# Share of Rb replaced by Ag as a control on the Poisson's ratio of RbCl (rock salt)

Which share of Rb replaced by Ag gives RbCl (rock salt) a Poisson's ratio of 0.43, within 0.01? We answer this with PBEsol calculations in VASP. We restrict the search to 0, 25, 75 and 100 %, since these are the only settings at which a run is possible.

At 0 %, our first run yields 0.28. Our first choice is the setting at one end of the range, and the result is too low. Only one side is left to search. We continue with 75 %, which gives 0.38. That brings us closer without reaching the target. We go further, to 100 %, which gives 0.43. This result meets the target within the tolerance, and the search ends.